This protocol describes a search through 8 crystals that contain bromine for a band gap of 7.0 eV, within 0.2 eV. The candidates are calculated one by one with PySCF at the PBEsol0 level. All structures come from a preceding relaxation carried out with PBEsol. We already know the mean atomic mass of all candidates, as listed here.

| candidate | structure | mean atomic mass (u) |
|---|---|---|
| Cs2IBr | Heusler | 118 |
| LiBr | wurtzite | 43 |
| LiBr | rock salt | 43 |
| LiBr | CsCl type | 43 |
| CsGeI2Br | Cm | 108 |
| RbGeI2Br | Cm | 98 |
| LaBrCl2 | Pm | 72 |
| TlGeI2Br | Cm | 122 |

Previous results for crystals that contain bromine suggest a rule we can use here: a higher mean atomic mass mostly comes with a smaller band gap. We pick candidates accordingly.

We start with TlGeI2Br and obtain a band gap of 1.9 eV. We are below the target and go to a lower mean atomic mass: the calculation for LiBr (rock salt), with a mean atomic mass of 43 u, yields 6.9 eV. The search is complete: this is the crystal we were after, found after two runs.